### The defect formation energy of point defects in crystals that contain scandium: a screening

We search 11 point defects in crystals that contain scandium for one whose defect formation energy equals 3.41 eV within 0.40 eV. Each candidate in turn gets a calculation with r2SCAN in VASP. The table below lists the outward shift of the neighbours of every candidate, taken from earlier calculations.

```json
[
  {"candidate": "Sc2TaNbO8", "crystal structure": "P2", "defect": "O vacancy (site 4 of 4), cell of 23 atoms", "mean outward shift of neighbours (Å)": -0.015},
  {"candidate": "ScGa2InO6", "crystal structure": "R3", "defect": "Ga vacancy (site 2 of 2), cell of 39 atoms", "mean outward shift of neighbours (Å)": 0.207},
  {"candidate": "MgScGaO4", "crystal structure": "R3m", "defect": "Sc vacancy, cell of 27 atoms", "mean outward shift of neighbours (Å)": 0.246},
  {"candidate": "Sc5Al3N8", "crystal structure": "P-6m2", "defect": "Al-on-Sc antisite (site 3 of 3), cell of 48 atoms", "mean outward shift of neighbours (Å)": -0.121},
  {"candidate": "Sc3InN4", "crystal structure": "Pmmm", "defect": "N vacancy (site 1 of 3), cell of 31 atoms", "mean outward shift of neighbours (Å)": 0.083},
  {"candidate": "ScAl5N6", "crystal structure": "R3", "defect": "N vacancy (site 1 of 4), cell of 23 atoms", "mean outward shift of neighbours (Å)": -0.026},
  {"candidate": "ScAs", "crystal structure": "rock salt", "defect": "Sc vacancy, cell of 31 atoms", "mean outward shift of neighbours (Å)": 0.007},
  {"candidate": "Sc2GeTe4", "crystal structure": "I-4m2", "defect": "Ge-on-Sc antisite (site 2 of 2), cell of 35 atoms", "mean outward shift of neighbours (Å)": 0.026},
  {"candidate": "ScAl3", "crystal structure": "Cu3Au type", "defect": "Sc-on-Al antisite, cell of 32 atoms", "mean outward shift of neighbours (Å)": 0.037},
  {"candidate": "ScAl2P3", "crystal structure": "P-6m2", "defect": "Al-on-Sc antisite, cell of 24 atoms", "mean outward shift of neighbours (Å)": -0.036},
  {"candidate": "Sc5InN6", "crystal structure": "P-3m1", "defect": "Sc vacancy (site 1 of 3), cell of 35 atoms", "mean outward shift of neighbours (Å)": 0.157}
]
```

Earlier results for point defects in crystals that contain scandium guide the search. In these crystals, the defect formation energy is mostly higher when the outward shift of the neighbours is larger.

We begin with the Ge-on-Sc antisite in Sc2GeTe4 and obtain 3.93 eV. A smaller outward shift of the neighbours should bring the value down, so we try the Sc vacancy in ScAs (0.007 Å) and find 5.81 eV. Here the rule of thumb fails: the Sc vacancy in ScAs moves away from the target, which shows that the outward shift of the neighbours is only part of the picture. Since the value is too high, we choose the N vacancy in ScAl5N6, with a smaller outward shift of the neighbours of -0.026 Å. The calculation gives 6.49 eV. With the N vacancy in ScAl5N6, the result departs from the target despite the rule of thumb, so the outward shift of the neighbours alone does not settle it. A smaller outward shift of the neighbours should bring the value down, so we try the Al-on-Sc antisite in Sc5Al3N8 (-0.121 Å) and find 0.63 eV. A linear estimate from the last two results points to an outward shift of the neighbours near -0.076 Å. The closest remaining candidate is the Al-on-Sc antisite in ScAl2P3 (-0.036 Å), which yields 3.15 eV. The crystal thus fulfils the condition, and the search ends after five runs.